Goal for CsHgF3 (cubic perovskite): find the biaxial strain in the (001) plane at which its volume per atom reaches 21.0 Å³, within 0.1 Å³. We calculate this with PET-OMat-S in UPET. The available settings are limited to -1.2, 0, +1.2 and +2.4 %, and the answer must be sought among these.

At -1.2 % the first run comes out at 20.1 Å³. With the value too low and knowing that stretching a crystal usually gives it more volume, we step over to +1.2 %. That run gives 20.7 Å³. The linear estimate says about +2.4 %. We ran the nearest available setting, +2.4 %, and got 21.0 Å³. This falls within the tolerance of the target, and the search ends after three runs.